### Locating the pressure at which WGeO5 (I4mm) attains a given lattice parameter c

Using PET-MAD-S 1.6 in UPET, we determined the pressure required for the lattice parameter c of WGeO5 (I4mm) to equal 8.72 Å within 0.01 Å. Runs are available at 0, 1.5, 3, 4.5 and 6 GPa and at no other settings.

At 0 GPa, the initial run gave a value of 8.78 Å. The value obtained so far was too high. Since pressure usually shortens the lattice parameters, the next run used 3 GPa, which gave 8.65 Å. A linear estimate based on the last two runs places the target near 1.4 GPa. We therefore calculated at 1.5 GPa, the closest available setting, and obtained 8.71 Å. With this value inside the tolerance, the search was concluded.